**Which share of Cu replaced by Ta gives Al2Cu (I4/mcm) the lattice parameter a we want?**

The task is to find the share of Cu replaced by Ta at which Al2Cu (I4/mcm) has a lattice parameter a of 6.0662 Å, within 0.0001 Å. I use r2SCAN in the unnamed code for the calculations. Runs are available at 0, 6.25, 12.5 and 25 % and at no other setting.

At 6.25 %, the first result is 6.0613 Å. I am below the target and do not yet know in which direction to go. At 12.5 % I get 6.0662 Å. This is within the tolerance of the target, so I stop here after two runs.